We search for the share of Se replaced by Te that brings the volume per atom of PbSe (rock salt) to 34.22 Å³. The tolerance is 0.30 Å³. All runs use PBE in Quantum ESPRESSO 7.5. Runs are possible only at 0, 25, 50, 75 and 100 %.

First run: at 0 %, the value is 30.02 Å³. The first run at an extreme setting gave a value that was too low. This leaves settings on one side only. We therefore try 25 %. The result is 31.46 Å³. A straight line through the two latest points suggests 73 %. Running at 75 %, as close as the settings allow, gives 34.09 Å³. The result lies within the tolerance. No further runs are needed.